Goal: the share of Sb replaced by As at which GaSb (zinc blende) has a Young's modulus of 74.9 GPa, within 1.0 GPa. Calculations with PET-OMAD-S in UPET. Settings other than 0, 25, 50, 75 and 100 % cannot be run.

The first setting, 100 %, gives 94.0 GPa.

Too high at the first run, which used the outermost setting. The next run therefore uses 75 % and gives 89.2 GPa.

A straight line through the last two runs reaches the target near 1 %. The nearest available setting is 0 %, which gives 66.2 GPa.

By a linear estimate the target lies at about 28 %. Next run at 25 %, the nearest setting: 74.7 GPa.

This is within tolerance, and the search ends after four runs.